The aim is to find, among 14 crystals of three elements, a crystal whose formation energy is -1.3683 eV/atom within 0.1000 eV/atom. We use MACE-MPA-0 in MACE and calculate one candidate at a time. From earlier calculations, the candidates have the following mean nearest-neighbour distances.

| candidate | mean nearest-neighbour distance (Å) |
|---|---|
| Mg5CuO6 (P2/m) | 2.079 |
| CdPbH4 (P4/mmm) | 2.284 |
| V3GeS8 (Immm) | 2.309 |
| SrSnS3 (P6_3/mmc) | 2.737 |
| CaZn10Cd (P6/mmm) | 2.699 |
| Hf3Ti2N5 (R-3m) | 2.203 |
| Hf2NbN3 (Immm) | 2.232 |
| La4As3N (Pm-3m) | 3.010 |
| Co4Ag5Sn3 (P3m1) | 2.658 |
| La2Zr2O7 (Fd-3m) | 2.189 |
| TiVN2 (R-3m) | 2.073 |
| In8AgAu (C222) | 2.886 |
| SrMg2Sb2 (P-3m1) | 2.993 |
| Ga2Ge2O7 (C2/c) | 1.776 |

Earlier results for crystals of three elements show that those with a larger mean nearest-neighbour distance mostly have a higher formation energy. This guides the choice of candidates.

First we calculate CdPbH4 and obtain 0.4225 eV/atom. Too high, so we pick a smaller mean nearest-neighbour distance. For Ga2Ge2O7, with 1.776 Å, we get -1.8863 eV/atom. We need a higher value, so we choose TiVN2 with its larger mean nearest-neighbour distance of 2.073 Å. It gives -1.4112 eV/atom. The search ends here, since this crystal is the one sought.